Search among crystals that contain phosphorus for a given minimum direct gap

Which of 12 crystals that contain phosphorus has a minimum direct gap of 7.043 eV, within 0.200 eV? The minimum direct gap is calculated with r2SCAN-L in VASP, one candidate at a time.

From earlier calculations, the candidates have the following values of volume per atom:

| candidate | volume per atom (Å³) |
|---|---|
| AlP (P4_2/mnm) | 21.230 |
| AlP (zinc blende) | 20.295 |
| Cu3P (ReO3 type) | 20.884 |
| AlGa2InP4 (P-42m) | 21.578 |
| ZnSnAsP (R3m) | 24.078 |
| CuPN2 (I-42d) | 9.645 |
| CdGeP2 (I-42d) | 22.701 |
| GePbP2 (I-42d) | 23.897 |
| BaPH (R3m) | 24.437 |
| PNO (I2_12_12_1) | 12.341 |
| B5As4P (R3m) | 13.358 |
| Li3PO4 (I-42m) | 9.471 |

Among crystals that contain phosphorus, a larger volume per atom has mostly gone with a smaller minimum direct gap in earlier results, and the search uses this as a guide.

Starting with B5As4P, the result is 2.549 eV. This is too low, so the next candidate has a smaller volume per atom: Li3PO4, at 9.471 Å³. It gives 7.005 eV. This is the crystal that was looked for, and the search stops here.